## Matching a target formation energy within crystals of four elements

Among 11 crystals of four elements, I searched for one with a formation energy of -2.451 eV/atom, to within 0.090 eV/atom, calculating candidates one by one with PBEsol in GPAW 26.7.0.

The candidates and their mean atomic masses, which are already known:

| candidate | structure | mean atomic mass (u) |
|---|---|---|
| CoNiW2Si2 | R-3m | 90.25 |
| CdHg2TeSe2 | Imm2 | 133.19 |
| Rb2HgWF6 | Fm-3m | 66.94 |
| MgZnSiO4 | Imma | 25.97 |
| ZrTaSiGe | Pm | 93.22 |
| Ag4BN2Cl | P4/mmm | 63.22 |
| Na2CoNiO4 | P-3m1 | 28.45 |
| Ga3InCd2S8 | C2 | 57.52 |
| CaFe2GeO6 | Fm-3m | 32.04 |
| NiPdPt2Ge4 | Pm | 105.72 |
| Cs4HfGeCl12 | R-3m | 67.12 |

I rely on a trend seen in earlier results for crystals of four elements: those with a higher mean atomic mass mostly have a higher formation energy.

Starting with CoNiW2Si2, I obtain a formation energy of 0.122 eV/atom. That is too high, so I take a crystal with a lower mean atomic mass: MgZnSiO4, with 25.97 u. It gives -2.390 eV/atom. I stopped here, since this crystal fits the target of -2.451 eV/atom.